At which share of Ga replaced by Ge does Ga7Sb4As3 (Cm) attain a lattice parameter b of 4.215 Å, within 0.003 Å? The question was addressed by a series of PET-MAD-S 1.6 calculations in UPET 0.3.1. No settings other than 0, 3.57, 7.14 and 14.29 % are accessible in the calculations.

An initial calculation at 3.57 % resulted in 4.206 Å. As the result lies below the target and the trend is not yet known, a second point was calculated at 7.14 %, with the result 4.215 Å. With this result inside the tolerance, the search was concluded after two runs.